Calculations with MACE-MPA-0 in MACE determine at which share of Al replaced by In the lattice parameter a of AlFeCo2 (Heusler) reaches 4.163 Å within 0.009 Å. The accessible settings are limited to 0, 33.3, 66.7 and 100 %.

A first run at 0 % gives 4.045 Å.

The first run, at the limit of the available settings, gave too low a value. Only the settings on one side are left, and 66.7 % is tried next: 4.157 Å.

This lies within tolerance, so the search stops after two runs.